Target: formation energy of -0.5219 eV/atom, within 0.0500 eV/atom, among 15 crystals that contain carbon. Method PBE, program GPAW 26.7.0, one candidate per run. Earlier calculations give the volume per atom of all candidates. They are collected in the following table.

```
candidate	structure	volume per atom (Å³)
ZnAl2GeC	P3m1	17.025
Ta4Nb4P7C	Imm2	15.476
Hf2SiC	Pmm2	16.407
Si8Ge3C3	Cm	16.682
ScVC2	R-3m	10.514
B13C2	R-3m	7.455
TaNb4C3N2	Amm2	11.268
TiVC2	Imma	9.584
HfAlC2	R-3m	11.404
ZrSi5Ge2C4	Pmm2	14.597
SiCO4	I-4	10.815
Ge3Sn4C	Pm	26.341
ZrTa5C6	P-3m1	11.483
Si3C	R3	14.954
ZrAl4C4	P-3m1	11.970
```

For crystals that contain carbon, a larger volume per atom has mostly been found together with a higher formation energy in earlier results. The next candidate was selected on this basis.

For Hf2SiC, taken first, the formation energy is found to be -0.3008 eV/atom. To bring the value down, ZrSi5Ge2C4 is calculated (volume per atom 14.597 Å³, smaller): 0.1720 eV/atom. Contrary to expectation, ZrSi5Ge2C4 lies further from the target. So the volume per atom alone does not decide the outcome, and the search goes on. Since the result is too high, TiVC2 follows, its volume per atom being smaller at 9.584 Å³. It gives -0.6726 eV/atom. Linear estimate: volume per atom about 10.478 Å³. The closest remaining candidate is ScVC2, at 10.514 Å³. Result: -0.4994 eV/atom. The crystal sought is therefore this one. No further candidates were examined.